Finding a crystal with a chosen band gap among crystals of space group R3m that contain sulfur

Which crystal should we pick? The candidates are 10 crystals of space group R3m that contain sulfur. The goal is a band gap of 2.84 eV, within 0.10 eV. We compute the band gap of each candidate separately, with HSEsol in the unnamed code. The crystal structures were relaxed beforehand, with PBEsol. To guide the choice, we use the mean atomic mass. It is known for all candidates, as listed below.

```
candidate    mean atomic mass (u)
Tl4TeC2S                    125.2
Pb5TeSeS3                   133.9
Mg2Zn3SeS4                   45.2
Zn3Be2SeS4                   42.1
Mg2Zn3S5                     40.5
Zn4Se3S                      66.3
GeSnSeS                      75.6
Zn3Cd2SeS4                   62.8
Tl8Te2SeC4S                 128.1
Mg2Zn2CdS5                   45.2
```

For crystals of space group R3m that contain sulfur, past results show a trend. When the mean atomic mass is higher, the band gap is mostly smaller. We let this guide the search.

First up: Zn3Cd2SeS4. We get a band gap of 2.21 eV.

Since the value is too low, a crystal with a lower mean atomic mass is chosen next. This is Mg2Zn3SeS4, with 45.2 u, and it gives 2.76 eV.

So this is the crystal that matches the target of 2.84 eV. The search ends.